The question: at which thickness of a film with (100) faces does the minimum direct gap of YTeF (P4/nmm) reach 0.94 eV, within 0.01 eV? We answer it with PBE calculations in GPAW. The available settings are 6.1, 8.1, 10.1 and 12.2 Å. No other values can be run.

At 8.1 Å, the first run gives 1.36 eV.

That is above the target. A single run cannot tell the direction, so we also try 10.1 Å. It gives 0.97 eV.

The last step went the right way, but not far enough. So we go further, to 12.2 Å. This gives 0.94 eV.

The result lies within the tolerance, so the search is over.

For reference, the full list of runs follows. They are in the order they were done.

| thickness (Å) | minimum direct gap (eV) |
|---|---|
| 8.1 | 1.36 |
| 10.1 | 0.97 |
| 12.2 | 0.94 |